We search for the biaxial strain in the (0001) plane that sets the volume per atom of Cd3HgTe4 (P3m1) to 33.439 Å³ within 0.030 Å³. Each run uses PET-OMAD-S+D3(BJ) in UPET. Calculations are available only at -0.5, 0, +0.5 and +1 %.

The initial setting is 0 %. It yields 33.059 Å³. The result to date is too low. The next step follows from the fact that stretching a crystal usually gives it more volume. Setting +0.5 % gives 33.242 Å³.

A straight line through the last two runs reaches the target near +1.04 %. The nearest available setting is +1 %. It gives 33.429 Å³. This agrees with the target within the tolerance, and the search ends.